## Locating the biaxial strain in the (001) plane at which GaAlAs2 (P-4m2) reaches a target volume per atom

The aim is to find the biaxial strain in the (001) plane that brings the volume per atom of GaAlAs2 (P-4m2) to 22.15 Å³, within 0.05 Å³. We answer this with GFN1-xTB in tblite. The available settings are limited to -4.5, -3, -1.5 and 0 %.

Our starting point is −1.5 %, with a result of 22.51 Å³. So far the result is too high. From physics, stretching a crystal usually gives it more volume. This points to −4.5 %, and the run gives 21.83 Å³. From a straight line through the two most recent runs, the target lies at roughly −3.1 %. At −3 %, the closest available setting, we find 22.18 Å³. This lies within the tolerance of the target, and the search ends here.